Exercise: finding a wanted shear modulus among crystals with the antifluorite structure

There are 11 candidates, all of them crystals with the antifluorite structure. We want one with a shear modulus of 54.3 GPa, accurate to 2.0 GPa. The calculations use PBEsol, run in SIESTA. We already know the mean nearest-neighbour distance for every candidate from earlier calculations. They are collected in the following table.

```
candidate  mean nearest-neighbour distance (Å)
Al2Cu                                   2.4945
Mg2Sn                                   2.9245
In2Pd                                   2.7665
Al2Ni                                   2.4482
In2Rh                                   2.7338
Mg2Pb                                   2.9704
K2Te                                    3.4824
Al2Ru                                   2.5334
Mg2Pt                                   2.6946
In2Cd                                   2.9651
K2Se                                    3.2809
```

Earlier results for crystals with the antifluorite structure show a trend. Those with a larger mean nearest-neighbour distance mostly have a lower shear modulus. We use this to guide the choice.

A first calculation for K2Se yields a shear modulus of 9.7 GPa. The result falls short of the target. The next candidate should have a smaller mean nearest-neighbour distance. We take Al2Ni, whose mean nearest-neighbour distance is 2.4482 Å, and obtain 54.1 GPa. The result agrees with the target 54.3 GPa within the tolerance. The search ends with this crystal after two runs.